We searched for the thickness of a film with (001) faces that brings the mean nearest-neighbour distance of AgCl (rock salt) to 2.6982 Å within 0.0004 Å, using PBEsol in GPAW. The calculations are limited to 8.2, 10.9, 13.6 and 16.3 Å.

At 16.3 Å, the starting value is 2.7064 Å. Since the first run was already at an end of the range and came out too high, all remaining settings lie on one side. 10.9 Å is next and gives 2.7002 Å. Still short of the target after the last step, we go further to 8.2 Å, which yields 2.6984 Å. This lies close enough to the target of 2.6982 Å, and the search is complete after three runs.